Problem: determine the strain along [0001] under uniaxial stress that gives VFeC (P3m1) a maximum atomic spin moment of 0.755 μB ± 0.010 μB. Method: PBEsol, as run in VASP. Runs can be carried out at -0.8, 0, +0.8 and +1.6 %, and at no other setting.

We begin at -0.8 %, which yields 0.648 μB. An extreme setting was used first, and the value it produced is below the target. Because no setting lies further out, the search proceeds inward to 0 %, which gives 0.753 μB. This meets the target of 0.755 μB within the tolerance. The search is complete.